### Screening films with (001) faces by ionisation energy

The target is an ionisation energy of 5.0 eV, with a tolerance of 0.1 eV, among 11 films with (001) faces. Each candidate is calculated separately with PBEsol in Quantum ESPRESSO 7.5.

Earlier calculations already provide the mean nearest-neighbour distance of all candidates:

| candidate | crystal structure | film | mean nearest-neighbour distance (Å) |
|---|---|---|---|
| SnTe(001) | rock salt | 9.4 Å | 3.036 |
| YSc4N5(001) | I4/m | 6.8 Å | 2.201 |
| SnSO(001) | P2_13 | 5.7 Å | 2.166 |
| ZnO(001) | rock salt | 4.3 Å | 2.111 |
| Cd2P3I(001) | C2/c | 11.1 Å | 2.463 |
| CdPbF4(001) | – | 8 Å, Cd at the surface | 2.272 |
| GeSnO4(001) | P2_1/c | 4.9 Å | 1.850 |
| SiO2(001) | P4_12_12 | 8.8 Å | 1.591 |
| RbI(001) | – | 8 Å, Rb at the surface | 3.557 |
| PbSe(001) | rock salt | 12.3 Å | 2.864 |
| Ta3N5(001) | Cmcm | 10.2 Å | 1.949 |

Earlier results for films with (001) faces show that those with a larger mean nearest-neighbour distance mostly have a lower ionisation energy. That guides the choice of the next candidate.

The first candidate is GeSnO4(001), with an ionisation energy of 7.4 eV.

The result is above the target, so I moved to a crystal with a larger mean nearest-neighbour distance, namely PbSe(001) at 2.864 Å. It gives 4.5 eV.

The straight line through the two most recent results crosses the target at a mean nearest-neighbour distance of about 2.689 Å. Cd2P3I(001), at 2.463 Å, is the closest candidate left and gives 5.0 eV.

This is close enough to 5.0 eV, and the search ends here after three runs.